Which of the 11 crystals that contain bromine has a band gap of 1.25 eV? A result within 0.10 eV is accepted, and the band gap is obtained for each candidate separately from AM05 calculations in VASP 6.6.1. The geometries were taken from an earlier relaxation carried out with PBE.

Below, each candidate is listed together with its known mean atomic mass.

| candidate | structure | mean atomic mass (u) |
|---|---|---|
| CsTlBrF2 | Imm2 | 91 |
| Rb2BrCl | P4mm | 72 |
| Ba2MgBr6 | P-3m1 | 86 |
| Cs2CaSnBr6 | P4/mmm | 90 |
| CsGaBrF2 | Imm2 | 64 |
| K2BrCl | P4mm | 48 |
| CsInBrF2 | Imm2 | 73 |
| Bi3Sb4Br3 | C2/m | 135 |
| Rb2PtBr3Cl3 | R3m | 79 |
| Cs4CaSn2PbBr12 | I4/mmm | 99 |
| Cs2Ge2I3Br3 | Pmmm | 103 |

Earlier results for crystals that contain bromine show that those with a higher mean atomic mass mostly have a smaller band gap. This is used to guide the choice of the next candidate.

A first calculation is made for Cs2Ge2I3Br3, giving 0.51 eV. This is too low, so a crystal with a lower mean atomic mass is taken next: CsTlBrF2, whose mean atomic mass is 91 u. It gives 2.31 eV. A straight-line estimate gives a mean atomic mass of approximately 98 u for the target. Of the candidates left, Cs4CaSn2PbBr12 lies nearest, at 99 u, and a value of 1.33 eV is found. This crystal meets the target within the tolerance, and no further candidates are examined after three runs.